The mean nearest-neighbour distance of crystals that contain magnesium and the search for a target value

Which of 12 crystals that contain magnesium has a mean nearest-neighbour distance of 2.387 Å, within 0.040 Å? The mean nearest-neighbour distance is calculated with PET-MAD-S 1.6 in UPET, one candidate at a time. The table gives the known mean atomic mass for every candidate.

```
candidate	structure	mean atomic mass (u)
Mg2Hg3Te5	I-4m2	128.84
Ca3MgC4N8	R-3m	19.04
Mg2Zn2SeS3	P3m1	44.32
Mg4SiGe3N8	P1	28.45
MgHg4Te5	I-4m2	146.47
Mg3Te2Se	I-4m2	67.85
Mg3AlBS6	Pmn2_1	27.55
MgZn2SeS2	Imm2	49.69
Mg3ZnHg2Te6	P3m1	108.76
MgS	wurtzite	28.18
Rb4SrMgZn2F12	I4/mmm	40.63
Mg2AlPd	F-43m	45.50
```

For crystals that contain magnesium, earlier results link a higher mean atomic mass mostly to a larger mean nearest-neighbour distance. The next candidate is picked accordingly. The first candidate is MgHg4Te5, with a mean nearest-neighbour distance of 2.831 Å. To come down, the search turns to a lower mean atomic mass: Mg3ZnHg2Te6 (mean atomic mass 108.76 u) yields 2.773 Å. Above the target, so a lower mean atomic mass is needed: Mg3Te2Se, at 67.85 u, gives 2.700 Å. Too high, hence Rb4SrMgZn2F12, with mean atomic mass 40.63 u, which is lower. It gives 2.199 Å. A linear estimate places the target near a mean atomic mass of 50.84 u. Of the remaining candidates, MgZn2SeS2 (49.69 u) is closest and yields 2.385 Å. This crystal is therefore the answer, found after five runs.